### Search over biaxial strain in the (100) plane for a target density of AlInCu2O4 (Imm2)

Runs with SevenNet-0+D3(BJ) in SevenNet were carried out on AlInCu2O4 (Imm2) to find the biaxial strain in the (100) plane that gives a density of 5.81 g/cm³, within 0.01 g/cm³. Runs are possible at -1, -0.5, 0, +0.5 and +1 % and at no other settings.

A first run was made at 0 %, giving 5.78 g/cm³. The value obtained so far is too low. Since stretching a crystal usually lowers its density, the next run is made with -0.5 %, which gives 5.81 g/cm³. The result lies within the tolerance of the target, and no further runs are made. In total, two runs were required.